**Finding the biaxial strain in the (0001) plane that gives Zn2TeSe (R3m) a target mean nearest-neighbour distance**

Calculations with Stillinger-Weber in LAMMPS 22 Jul 2025 are used to find out at which biaxial strain in the (0001) plane the mean nearest-neighbour distance of Zn2TeSe (R3m) equals 2.516 Å, to within 0.001 Å. No run can be made at settings other than 0, +0.5, +1 and +1.5 %.

A first run is made at +0.5 %. It gives 2.513 Å. A result that is too low can be corrected with a known relation, namely that stretching a crystal usually moves its atoms apart. Following it, the search continues at +1.5 %, which gives 2.520 Å. A linear estimate from the last two results places the target near +0.93 %. The next run is therefore at +1 %, the closest setting available, and it gives 2.517 Å. This value matches 2.516 Å within the tolerance, which ends the search.